This search covers 10 crystals of space group Pmmm. The goal is a mean nearest-neighbour distance of 2.65 Å, within 0.03 Å. Candidates are calculated one at a time with PET-MAD-S 1.6 in UPET.

We already have the mean atomic mass of each candidate. The table shows these values.

| candidate | mean atomic mass (u) |
|---|---|
| Cs2Pb2Br3Cl3 | 103 |
| YGa2InN4 | 50 |
| Ta5Nb | 166 |
| HfTi3Ge4 | 77 |
| AlIn3AsP3 | 67 |
| Mg3ZnO4 | 25 |
| AgAu7 | 186 |
| Nb2AlCu | 69 |
| Cd4Se3S | 90 |
| Pb4SeS3 | 125 |

Earlier results for crystals of space group Pmmm show a trend. Those with a higher mean atomic mass mostly have a larger mean nearest-neighbour distance. We use this to choose the next candidate.

1. The first candidate is Mg3ZnO4. Its mean nearest-neighbour distance comes out as 2.10 Å.
2. The last result is too low. We therefore try Cs2Pb2Br3Cl3, whose mean atomic mass of 103 u is higher. This gives 3.12 Å.
3. The last two results give a linear estimate. The target should lie at a mean atomic mass of about 67 u. Among those left, AlIn3AsP3 is closest at 67 u. It yields 2.65 Å.

The result is close enough to the target. This crystal is the answer.